Locating a desired value of electron affinity among single layers that contain sulfur

The question is which of 13 single layers that contain sulfur has an electron affinity of 5.2 eV, within 0.1 eV. The electron affinity is calculated with PBEsol in SIESTA, one candidate at a time. The candidates and their band gap, as known from earlier calculations, are set out below.

```
candidate   band gap (eV)
Bi4Sb2TeS8            0.7
NbS2Br2               1.5
InS                   2.0
Ga2In2TeS3            1.3
Bi2Te2S               0.9
Al4Te2SeS             1.7
CrCoS2Br2             0.0
ZrPtS4                1.1
PdS2                  1.3
HfSn2Se3S3            0.5
Bi4Sb2S9              0.7
Mo2TeS3               1.6
GaS                   2.6
```

For single layers that contain sulfur, earlier calculations indicate that the electron affinity is mostly smaller where the band gap is larger. The search made use of this.

1. For PdS2, the first crystal calculated, the electron affinity is 4.3 eV.
2. Since the value falls short of the target, the next candidate is HfSn2Se3S3, whose band gap is smaller at 0.5 eV. Its result is 5.6 eV.
3. The value being too high, the search turns to ZrPtS4, which has a larger band gap (1.1 eV). Its calculated value is 4.8 eV.
4. A linear estimate from the two latest results places the target near a band gap of 0.8 eV. The nearest remaining crystal is Bi2Te2S (0.9 eV), which yields 4.9 eV.
5. The value being too low, the search turns to Bi4Sb2TeS8, which has a smaller band gap (0.7 eV). Its calculated value is 5.1 eV.

Bi4Sb2TeS8 meets the target with 5.1 eV, after five runs.